# Selecting from crystals of space group I-42m by transverse speed of sound

Among 16 crystals of space group I-42m, which has a transverse speed of sound of 1.4 km/s, within 0.1 km/s? To find out, we calculated the transverse speed of sound of one candidate at a time with PBEsol in VASP. For each candidate, the mean nearest-neighbour distance is already known from earlier calculations, as listed below.

```
candidate   mean nearest-neighbour distance (Å)
InAgHg2Te4                               2.7715
InCd2CuSe4                               2.4889
Au2HgSiTe4                               2.6354
InCd2AgSe4                               2.6127
Al4CSN2                                  1.9765
AlIn3P4                                  2.4405
CdCu2SiTe4                               2.5803
Hf4SiGe3S4                               2.6076
Be2AlCuS4                                2.1551
Zn2InCuS4                                2.3147
Cu3SbTe4                                 2.5730
BaLi2GeSe4                               2.5421
Be2GaCuS4                                2.1569
Be2InCuS4                                2.1908
SrLi2GeS4                                2.3814
AlGaIn2Sb4                               2.7057
```

In earlier results for crystals of space group I-42m, the mean nearest-neighbour distance and the transverse speed of sound mostly move in opposite directions, so that a larger mean nearest-neighbour distance goes with a lower transverse speed of sound. We use this to pick candidates.

A first calculation for Be2AlCuS4 gives 4.0 km/s. The value lies above the target. A crystal with a larger mean nearest-neighbour distance is therefore next: AlGaIn2Sb4, whose mean nearest-neighbour distance is 2.7057 Å. It gives 2.1 km/s. This is above the target, so we turned to InAgHg2Te4, whose mean nearest-neighbour distance of 2.7715 Å is larger. Its result is 1.4 km/s. That matches the target of 1.4 km/s, so this is the crystal sought, found after three runs.